For MgZnO2 (P3m1), I want the biaxial strain in the (0001) plane that puts the mean nearest-neighbour distance at 1.9713 Å, within 0.0010 Å. The runs use AM05 in SIESTA. The available settings are -3.6, -2.4, -1.2 and 0 %, and I have no runs between them.

My first run is at 0 % and yields 1.9809 Å.

The value so far is too high. Since stretching a crystal usually moves its atoms apart, I moved to −2.4 %, which gave 1.9617 Å.

A linear estimate from the last two runs puts the target near −1.2 %, so I run at −1.2 %, the closest available setting. It gives 1.9716 Å.

It meets the target of 1.9713 Å within the tolerance, so I made no further runs.